Goal: a strain normal to the plane of 1.432 % for TiCu (P4/nmm), within 0.300 %, by choosing the biaxial strain in the (100) plane. Method: r2SCAN+D3(BJ)-ATM, run in the unnamed plane-wave code. Runs are available only at -2.4, -1.2, +1.2 and +2.4 %.

At -2.4 %, the first run yields 2.926 %. At this point the value is too high. A known fact helps here: a crystal that is stretched in a plane usually gets thinner across it. It points the search toward +1.2 %. The value for +1.2 % is -1.411 %. Draw a straight line through the last two results. It meets the target near -1.2 %. We run the nearest setting, -1.2 %, and get 1.411 %. This meets the target within the tolerance. The search took three runs.